Screening crystals that contain tantalum for a target minimum direct gap

Calculations with G0W0@PBE in VASP 6.6.1 were run on one candidate at a time to find which of 13 crystals that contain tantalum had a minimum direct gap of 2.688 eV, within 0.200 eV. Structural relaxation had been done earlier with PBEsol, and those structures were used as input.

Values of mean atomic mass, available in advance for all candidates, are listed here.

```
candidate  structure  mean atomic mass (u)
TaBiO4          Cmmm                 75.65
TaSbO4          Cmmm                 61.12
Ba2LaTaO6        R-3                 69.05
Li2TaNbO6        R-3                 38.37
Li2TaNbO6         R3                 38.37
TaAlPb2O6     P4/mmm                 71.83
Ta2O5           Cmmm                 63.13
Rb2KTaO8       I-42m                 43.25
K2TaNbO6        Pmm2                 44.80
BaTaSbO6       F-43m                 59.56
YTaO4         I4_1/a                 55.64
Li4YTaO6          C2                 32.80
TaAlO4         I-4m2                 45.32
```

Earlier results for crystals that contain tantalum showed that those with a higher mean atomic mass mostly had a smaller minimum direct gap. This guided the choice of candidates.

The search began with Ta2O5, whose minimum direct gap came out as 4.056 eV.

To bring the value down toward the target, TaBiO4 was taken next for its higher mean atomic mass of 75.65 u. The result was 2.561 eV.

The tolerance was met with this crystal, and the search ended.